Searching among crystals that contain scandium for a crystal with a chosen formation energy

Target for this search: a formation energy of -1.2538 eV/atom, within 0.1000 eV/atom, among 11 crystals that contain scandium. Candidates are calculated in turn with PBEsol in CP2K.

From earlier calculations, mean nearest-neighbour distance is already known for each candidate:

```
candidate      structure  mean nearest-neighbour distance (Å)
ScAlAs2           P4/mmm                                 2.68
La2ScAlO6            R-3                                 2.03
ScGa3O6               Cm                                 1.93
Sc3In2N5            C2/m                                 2.23
ScGe                Cmcm                                 2.69
LuYScAlO6             R3                                 2.02
LiScO2              R-3m                                 1.86
ScAlGa2In4O12         P1                                 1.95
Sc2NiPd          Heusler                                 2.77
Sc2AlGaO6             R3                                 1.95
ScAlN2            P4/mmm                                 2.15
```

Guiding the choice is a rule from earlier results for crystals that contain scandium: a larger mean nearest-neighbour distance mostly comes with a higher formation energy. The first candidate is ScAlAs2, with a formation energy of -0.7462 eV/atom. Since the result is above the target, Sc3In2N5 is chosen next for its smaller mean nearest-neighbour distance of 2.23 Å. Its result is -1.1953 eV/atom. The search is complete after two runs, since this crystal meets the target.